We screen 11 antimony-doped crystals for a change in volume per atom of 1.7 %, allowing 0.1 %, with sequential r2SCAN calculations in VASP 6.6.1. Earlier calculations give the following values of distance to the site's neighbours for the candidates.

| candidate | crystal structure | defect | mean distance to neighbours (Å) |
|---|---|---|---|
| InAuTe2 | R3m | Sb-doped, cell of 28 atoms | 2.6392 |
| GeC | R3m | Sb-doped, cell of 30 atoms | 2.1226 |
| Cr2CoO4 | spinel | Sb-doped, cell of 28 atoms | 2.1169 |
| SiSn | zinc blende | Sb-doped, cell of 32 atoms | 2.6450 |
| Si7SnC8 | F-43m | Sb-doped, cell of 32 atoms | 2.1031 |
| Hf3N4 | I-43d | Sb-doped, cell of 28 atoms | 2.3862 |
| ZnSiAs2 | I-42d | Sb-doped, cell of 32 atoms | 2.6704 |
| Cd3TeSe2 | P6_3mc | Sb-doped, cell of 36 atoms | 2.8619 |
| SnSeS | Imma | Sb-doped, cell of 24 atoms | 2.6751 |
| Mg2Cd2Te3Se | R3m | Sb-doped, cell of 32 atoms | 2.7842 |
| MgHfIn2O6 | P-3m1 | Sb-doped, cell of 40 atoms | 2.3357 |

The choice of candidates follows a trend seen in earlier results for antimony-doped crystals. In these, a larger distance to the site's neighbours usually comes with a smaller change in volume per atom.

The search begins with Sb-doped ZnSiAs2, which yields 2.8 %.

The value exceeds the target. We therefore choose Sb-doped Cd3TeSe2, whose distance to the site's neighbours is larger at 2.8619 Å, and obtain 1.7 %.

This crystal is therefore the one we look for, and the search ends.